This section looks for the biaxial strain in the (001) plane at which the density of Ba2ZrHfO6 (Fm-3m) comes to 7.528 g/cm³ (to within 0.020 g/cm³). The calculations use PBEsol in VASP. Runs are possible at -3, -2, -1 and 0 % and at no other settings.

The first run, at 0 %, gives 7.319 g/cm³.

The current value is too low. It is known that stretching a crystal usually lowers its density, so the appropriate next step is -1 %, for which the value is 7.429 g/cm³.

A linear estimate from the last two runs puts the target at roughly -1.9 %. We therefore run at -2 %, the closest available setting, and obtain 7.539 g/cm³.

The value lies inside the tolerance, so the search finishes with three runs.